SiO2 (rutile), band gap. Want 2.492 eV, within 0.020 eV. Will scan thickness of a film with (001) faces. LDA calculations in GPAW. Geometry came from an earlier relaxation with r2SCAN, not with the method used here. Settings are limited to 4, 6.7, 9.4 and 12.1 Å. Other values cannot be run.

First run at 4 Å: 2.108 eV. Too low at the first run, which sat at the edge of the settings. So we can only go one way. The next run uses 6.7 Å. Result: 2.487 eV. The result is within the tolerance. The search is finished after two runs.